I looked for the uniaxial strain along x at which the volume per atom of CuAu (P4/mmm) comes to 14.00 Å³, within 0.02 Å³, using PBEsol in the unnamed code. The available settings for runs are -1.5, 0, +0.5 and +1.5 %, and no others.

I started at 0 %, which gives 14.21 Å³.

The value so far is too high. Since stretching a crystal usually gives it more volume, the next run was -1.5 %, which gave 14.00 Å³.

That is close enough to 14.00 Å³, so no further runs are needed.